We ask at which pressure the mean nearest-neighbour distance of BaZrCuO4 (I4mm) reaches 2.069 Å within 0.002 Å, and answer this with PBEsol calculations in VASP 6.6.1. We compute this quantity only at 0, 2, 4 and 8 GPa.

The first run, at 0 GPa, gives 2.088 Å.

With the current value too high, we turn to 2 GPa, because pressure usually brings the atoms closer together. This run yields 2.081 Å.

A linear estimate from the last two runs puts the target near 5.4 GPa, so we run at 4 GPa, the closest available setting, and obtain 2.074 Å.

Moving further, to 8 GPa, gives 2.062 Å, as the previous step went the right way but stopped short of the target.

No setting meets the tolerance. The target of 2.069 Å lies between the results for the neighbouring settings 4 GPa and 8 GPa, but neither falls close enough. The closest is 4 GPa, with 2.074 Å, and a straight line between the two results reaches the target at about 5.7 GPa.